The question is which of 11 crystals that contain nitrogen has an elastic constant C11 of 509.8 GPa, to within 10.0 GPa. We answer it with MACE-MPA-0 calculations in MACE, one candidate at a time.

Earlier calculations report the formation energy of all candidates, and the table below summarises these values.

```
candidate          formation energy (eV/atom)
In6As3P2N (P31m)                        −0.14
NbVCN (P3m1)                            −0.53
TiNb2N3 (I4/mmm)                        −1.24
VN (rock salt)                          −1.04
ZrHf2CN2 (I4mm)                         −1.59
TiSi5N8 (I-4)                           −1.02
Zr2Nb4C3N3 (P3m1)                       −0.93
GaBPN (P3m1)                            −0.31
ZrCrSiN3 (P3m1)                         −0.70
Ga3In5N8 (P-4)                          −0.15
Mg4VN4 (P-43m)                          −0.45
```

For crystals that contain nitrogen, earlier results link a higher formation energy to a lower elastic constant C11 in most cases, which directs the search.

The first candidate, In6As3P2N, gives 95.4 GPa.

This is too low, so we turn to a crystal with a lower formation energy: TiNb2N3, with −1.24 eV/atom, gives 418.1 GPa.

A linear estimate from the last two points suggests a formation energy near −1.55 eV/atom. The closest remaining candidate is ZrHf2CN2, at −1.59 eV/atom, giving 503.9 GPa.

With this result, the search finds the crystal that matches the target of 509.8 GPa.